We look for the thickness of a hydrogen-capped film with (10-10) faces that brings the electron affinity of SiC (wurtzite) to 2.072 eV, within 0.020 eV, using PBEsol calculations in GPAW 26.7.0. All calculations start from crystal structures that r2SCAN has already relaxed. Only the settings 8, 10.7, 13.3 and 16 Å are available for calculation.

Starting at 13.3 Å, we get 2.209 eV. We are above the target but cannot yet tell which way to move, so the next run uses 16 Å and returns 2.292 eV. The result moved away from the target, so we go the other way, to 8 Å, which returns 1.845 eV. With 8 Å and 13.3 Å on either side of the target, we choose 10.7 Å between them and obtain 2.072 eV. That meets the target of 2.072 eV within the tolerance, so no further runs are needed.